### Dependence of the lattice parameter a of K2TaNbO6 (P4/mmm) on pressure

At which pressure does the lattice parameter a of K2TaNbO6 (P4/mmm) come to 3.899 Å, within a tolerance of 0.004 Å? This is established through calculations with LDA using SIESTA. For this purpose, computations are limited to the values 0, 5, 10 and 15 GPa.

An initial calculation at 0 GPa yields 3.952 Å. It is known that pressure usually shortens the lattice parameters. As the value at this stage is too high, the search proceeds to 5 GPa, which gives 3.924 Å.

A linear estimate based on the last two results places the target near 9.5 GPa. The run is therefore made at 10 GPa, the closest available setting, and yields 3.897 Å. With this result the target of 3.899 Å is met within the tolerance, and the search is complete.

The table that follows lists each run in the order in which it was made.

| pressure (GPa) | a (Å) |
|---|---|
| 0 | 3.952 |
| 5 | 3.924 |
| 10 | 3.897 |